# Finding the pressure that gives Cs4ZnCl6 (Im-3m) the wanted density

We need the pressure that brings the density of Cs4ZnCl6 (Im-3m) to 3.209 g/cm³, within 0.040 g/cm³. Runs are made with PET-MAD-S 1.6 in UPET. The calculations cover 0, 1.5, 3 and 4.5 GPa. No other settings are available.

The first run is at 0 GPa. It gives 2.919 g/cm³. The last result was too low. The next step follows because pressure raises the density. It is 3 GPa, which gives 3.440 g/cm³. A linear estimate puts the target near 1.7 GPa. The run at 1.5 GPa, the nearest available, gives 3.214 g/cm³. The target was 3.209 g/cm³. This result is within the tolerance, so the search stops.